### Volume per atom of ZnPbP2 (I-42d) as a function of biaxial strain in the (001) plane

r2SCAN+rVV10 calculations with the unnamed code locate the biaxial strain in the (001) plane giving ZnPbP2 (I-42d) a volume per atom of 24.03 Å³ (tolerance 0.03 Å³). Calculations are available only at 0, +1, +2 and +3 %.

At +1 %, the result is 23.80 Å³. The value is too low. Since stretching a crystal usually gives it more volume, the next setting is +2 %, which gives 24.03 Å³. The result lies within tolerance, so the search stops after two runs.